At which biaxial strain in the (001) plane does the minimum direct gap of KNbO3 (cubic perovskite) come to 2.756 eV, within 0.010 eV? We run mBJ calculations in VASP to find out. All structures have already been relaxed with PBE, and we use them as they are. We restrict the search to 0, +1, +2 and +3 %, since the setup allows runs at these settings only.

We begin with a run at +2 %, which gives 2.844 eV. This is too high, and one run does not show which way to go, so we make a second run at +3 %. It gives 2.754 eV.

The value is close enough to 2.756 eV, so no further runs follow. We interpolate between the runs and find that 2.756 eV exactly corresponds to about +2.98 %.